Calculations with rev-vdW-DF2 in VASP 6.6.1 are used to determine the biaxial strain in the (0001) plane at which AuGe2SbTe5 (P3m1) attains a volume per atom of 27.42 Å³, to within 0.04 Å³. It should be kept in mind that the available settings are restricted to -2, -1, 0, +1 and +2 %, and no calculation can be performed between or beyond them.

Starting at 0 %, one obtains 27.58 Å³. It is known that stretching a crystal usually gives it more volume. With the current value too high, this fixes the side on which the search must continue, and the run with -2 % returned 27.24 Å³.

A straight line through the last two runs reaches the target at about -0.9 %. The nearest available setting is -1 %, which gives 27.43 Å³. That is close enough to 27.42 Å³, so no further run is needed.